Can one of 12 crystals of the Cu3Au type reach a bulk modulus of 186 GPa? A match within 6 GPa counts. We test candidates one after another with PBE, run in SIESTA 5.4.2.

Past calculations have worked out the mean nearest-neighbour distance for each of these crystals. The table below collects them.

```
candidate  mean nearest-neighbour distance (Å)
InPt3                                     2.87
ZnAu3                                     2.90
Au3Pd                                     2.90
Ni3Si                                     2.48
MnPt3                                     2.78
Al3Ag                                     2.88
FeNi3                                     2.50
ScIr3                                     2.79
Cu3Pt                                     2.63
HfRh3                                     2.79
Cd3Ni                                     2.92
TaIr3                                     2.77
```

A rule of thumb guides the next pick. In earlier results for crystals of the Cu3Au type, those with a larger mean nearest-neighbour distance mostly have a lower bulk modulus. The search begins with TaIr3. The calculation gives 329 GPa. To bring the value down, we need a larger mean nearest-neighbour distance. ZnAu3 has 2.90 Å and gives 133 GPa. A linear estimate puts the ideal mean nearest-neighbour distance at about 2.86 Å. Among those left, InPt3 is nearest with 2.87 Å. It gives 189 GPa. That is close enough to 186 GPa. The search among the crystals ends here.